**A search over pressure for a chosen lattice parameter a of SrTiN2 (P4/nmm)**

Calculations with PBEsol in SIESTA 5.4.2 were used to determine at which pressure the lattice parameter a of SrTiN2 (P4/nmm) came to 3.861 Å, within 0.006 Å. Runs were possible at 0, 5, 10, 15 and 20 GPa and at no intermediate or further settings.

A first run was made at 15 GPa and gave 3.763 Å. The result up to this point had been too low. As pressure usually shortens the lattice parameters, 10 GPa lay on the side that should correct this, and it gave 3.792 Å.

A straight line through the last two runs reached the target at about −1.9 GPa. The nearest available setting was 0 GPa, which gave 3.862 Å. The search was therefore finished, having reached 3.861 Å within the tolerance.